Matching a target formation energy within a set of crystals of space group P-6m2

The aim of this numerical experiment is to find, among 13 crystals of space group P-6m2, one whose formation energy is -1.24 eV/atom within 0.06 eV/atom. The formation energy is calculated with SevenNet-l3i5 in SevenNet, one candidate at a time. The table below gives the known mean atomic mass of all candidates.

```
candidate  mean atomic mass (u)
Cu5Sn3                     84.2
ZnAl2PbO6                  42.3
W2MoN3                     84.3
Ta2MoN3                    83.3
Mg3ZnS4                    33.3
Mg14AgSb                   35.6
ZnGa2PbO6                  50.8
AlCo4Ge                    55.9
Mn6PdIr                    78.5
Sc2ZnPbO6                  45.8
Ni2TeS                     69.3
GaNi6Sn                    67.6
ZnIn2PbO6                  59.8
```

Among crystals of space group P-6m2, a higher mean atomic mass has in earlier results mostly gone together with a higher formation energy. The search uses this to decide which candidate to try.

1. The first candidate is W2MoN3, for which the formation energy comes out as -0.19 eV/atom.
2. To bring the value down toward the target, a crystal with a lower mean atomic mass is chosen next: AlCo4Ge, at 55.9 u, which gives -0.23 eV/atom.
3. This is too high, so the next candidate should have a lower mean atomic mass. We choose Mg14AgSb, whose mean atomic mass is 35.6 u, and obtain -0.05 eV/atom.
4. The calculation for Mg14AgSb does not follow the rule of thumb and leaves the value further from the target. The mean atomic mass is therefore not the sole factor, and the search continues. Because the last result is too high, we move to Mg3ZnS4, whose mean atomic mass of 33.3 u is lower. The calculation yields -1.20 eV/atom.

With this value inside the tolerance, the crystal sought has been found, and the search ends after four runs.